PBE+D3 calculations in SIESTA are used to identify, among 8 films with (110) faces, a crystal whose ionisation energy equals 5.68 eV within 0.03 eV. One candidate is calculated at a time.

Below, the candidates are given with the band gap known from earlier calculations.

| candidate | crystal structure | film | band gap (eV) |
|---|---|---|---|
| Zn5Se3S2(110) | – | 10 Å, S at the surface | 1.945 |
| H4BrN(110) | P-43m | 11.2 Å | 4.013 |
| CdS(110) | zinc blende | 6.2 Å | 1.917 |
| AlN(110) | zinc blende | 4.6 Å | 1.637 |
| InSb(110) | zinc blende | 9.4 Å | 0.796 |
| CdO(110) | zinc blende | 7.2 Å | 0.761 |
| ZnSe(110) | zinc blende | 4.0 Å | 2.654 |
| Zn5Se3O2(110) | – | 10 Å, O at the surface | 0.553 |

The choice of candidates is guided by earlier results for films with (110) faces, in which those with a larger band gap mostly show a higher ionisation energy. For Zn5Se3O2(110), chosen as the starting candidate, the ionisation energy is found to be 5.01 eV. Since this result is too low, a crystal with a larger band gap is selected next: CdS(110), with 1.917 eV, which gives 5.71 eV. The target of 5.68 eV is thus met by this crystal, and no further candidates were examined.